A crystal with a chosen elastic constant C11 among crystals of three elements

Using MACE-MPA-0 in MACE, the elastic constant C11 was calculated for one candidate at a time, to find which of 12 crystals of three elements reaches 254.7 GPa, within 10.0 GPa.

For reference, here is the mean nearest-neighbour distance of every candidate, taken from previous calculations.

```
candidate  structure  mean nearest-neighbour distance (Å)
Ba3GeO4        Pm-3m                                2.711
CaScSi        P4/nmm                                2.918
La2MnAl8      P4/mmm                                2.857
TaAu3S4        P-43m                                2.437
CuAuSn2        P-6m2                                2.685
HgAs2O6        P-31m                                1.930
Cd2SbI          R-3m                                3.058
Co2PdSi6       P-3m1                                2.312
Cs2TiCl6       Fm-3m                                2.675
Zn2PbS3        P-3m1                                2.631
Ti3Nb3C4       P-3m1                                2.138
Be4GaRe        F-43m                                2.266
```

Among crystals of three elements, a larger mean nearest-neighbour distance has mostly gone with a lower elastic constant C11 in earlier results, and the search uses this.

1. The search begins with HgAs2O6, which gives 272.4 GPa.
2. Too high, so we looked for a larger mean nearest-neighbour distance. The choice is Ti3Nb3C4, whose mean nearest-neighbour distance is 2.138 Å, and the result is 342.2 GPa.
3. The result for Ti3Nb3C4 moved away from the target, against the rule of thumb, so the mean nearest-neighbour distance is not all that matters. The search continues. Since the value is too high, the next candidate should have a larger mean nearest-neighbour distance. That is TaAu3S4, at 2.437 Å, and it yields 54.4 GPa.
4. The last two results, joined by a straight line, suggest a mean nearest-neighbour distance of about 2.229 Å. The nearest candidate still available is Be4GaRe at 2.266 Å. It gives 326.1 GPa.
5. A straight-line estimate through the last two results lands at a mean nearest-neighbour distance of about 2.311 Å. Since Co2PdSi6, at 2.312 Å, is closest among the rest, it was run next and gave 249.2 GPa.

The search is finished: this is the crystal that was sought, found after five runs.